Calculations with GPAW 26.7.0 at the PBEsol level are applied to 9 crystals of space group Cmc2_1, one at a time, to find a crystal whose formation energy is −0.498 eV/atom within 0.080 eV/atom.

The mean atomic mass of every candidate is already known and is listed in the following table.

```
candidate  mean atomic mass (u)
ScTaO4                       48
HfGeTe4                     127
Li2S3                        22
MgZn2O3                      34
MgCd2O3                      50
TaVO4                        49
MgHg2O3                      79
CsLaCdN2                     82
AlIn2N3                      50
```

For crystals of space group Cmc2_1, earlier results show that the mean atomic mass and the formation energy mostly rise together, with a higher mean atomic mass usually coinciding with a higher formation energy, and the search made use of this.

1. The search starts with ScTaO4, for which the calculation gives −3.115 eV/atom.
2. As the result falls short of the target, the search turns to a crystal with a higher mean atomic mass, namely HfGeTe4 (127 u), and obtains −0.469 eV/atom.

As this result meets the target within the tolerance, this crystal is the one being looked for, and the search was complete after two runs.